## BN (P-6m2): finding the biaxial strain in the (0001) plane that gives the wanted band gap

At what biaxial strain in the (0001) plane does the band gap of BN (P-6m2) reach 4.293 eV, within 0.008 eV? We answer this with rev-vdW-DF2 calculations in VASP. Only a fixed set of settings can be run: -3, -2, -1 and 0 %.

First run: at −1 %, we get 4.348 eV. This is above the target. One point alone shows no direction, so we add a run at −2 %. It gives 4.401 eV.

From the last two runs, a linear estimate puts the target at about 0.0 %. We take 0 %, the closest available. It gives 4.293 eV. That is within the tolerance, so the search stops here.